Matching a required ionisation energy among films that contain gallium

Among 14 films that contain gallium, one with an ionisation energy of 7.38 eV to within 0.10 eV is sought. Each candidate in turn is calculated with r2SCAN in VASP. Earlier calculations give the band gap of each candidate, as listed below.

```
candidate,crystal structure,film,band gap (eV)
Al4GaSb5(11-20),R3m,8.7 Å,0.98
AlGa2In2P5(010),Cm,7.9 Å,1.62
AlGa4Sb5(100),Imm2,4.3 Å,1.28
Ga2InSbAs2(100),Imm2,8.4 Å,1.16
AlGa2Sb2As(11-20),P3m1,6.4 Å,0.38
Ga2BSbAs2(11-20),P3m1,3.9 Å,1.56
GaCuSe2(110),I-42d,7.9 Å,1.43
Al2GaN3(11-20),P-3m1,7.3 Å,0.53
AlGaO3(010),Cc,11.2 Å,3.66
GaSiO3(11-20),P-31m,9.4 Å,3.93
GaIn4Sb3As2(010),Cm,4.4 Å,1.47
GaP(110),zinc blende,9.7 Å,1.26
Ga4InP5(010),Cm,5.8 Å,0.74
Al2GaAs2P(010),Imm2,11.9 Å,1.43
```

Previous results for films that contain gallium show band gap and ionisation energy rising mostly together, those with a larger band gap having a higher ionisation energy. This guides the selection.

The calculation for the first candidate, Al2GaN3(11-20), yields 4.71 eV. Since the value is too low, AlGaO3(010) is chosen next for its larger band gap of 3.66 eV. It yields 7.39 eV. With this result the search is complete after two runs, and this crystal is the one sought.